The question is which of 12 crystals that contain nitrogen has a Young's modulus of 240.49 GPa, within 10.00 GPa. The Young's modulus is calculated for one candidate at a time with PBEsol in the unnamed plane-wave code.

For each candidate, the formation energy is already known from earlier calculations:

| candidate | structure | formation energy (eV/atom) |
|---|---|---|
| Y3MgN | Pm-3m | -0.79 |
| HfNbVN3 | I4mm | -1.37 |
| Sc3AlGa2N6 | C2/m | -1.19 |
| Zr2HfN3 | P-3m1 | -1.92 |
| HfNbV2N4 | P4/mmm | -1.27 |
| TiMoN | Imma | -0.96 |
| Sn3N4 | P6_3/m | 0.22 |
| YGaN2 | P4/mmm | -0.75 |
| Th2BrN2Cl | P2_1/m | -2.15 |
| AlGa5As3P2N | Pm | -0.28 |
| Ta2WN3 | Amm2 | -0.99 |
| ScInN2 | Pmn2_1 | -0.84 |

Earlier results for crystals that contain nitrogen show that those with a higher formation energy mostly have a lower Young's modulus, and this guides the choice. Starting with Ta2WN3, the calculation gives 545.97 GPa. Since the result is above the target, the next candidate has a higher formation energy. The choice is Sn3N4 (0.22 eV/atom), which gives 86.27 GPa. Drawing a straight line through the two latest results gives a formation energy of about -0.19 eV/atom. Among the remaining crystals, AlGa5As3P2N (-0.28 eV/atom) is nearest, with a result of 115.64 GPa. With the result too low, ScInN2 is chosen for its lower formation energy of -0.84 eV/atom. It yields 124.35 GPa. Too low. Next comes TiMoN, whose formation energy is lower, at -0.96 eV/atom, and its result is 292.82 GPa. After five runs, the screen ends without a match. Going by the results so far and the rule that guided the search, the wanted crystal should have a formation energy between -0.96 eV/atom and -0.84 eV/atom, yet none of the untried candidates falls in that range. The closest result was that of TiMoN, with 292.82 GPa.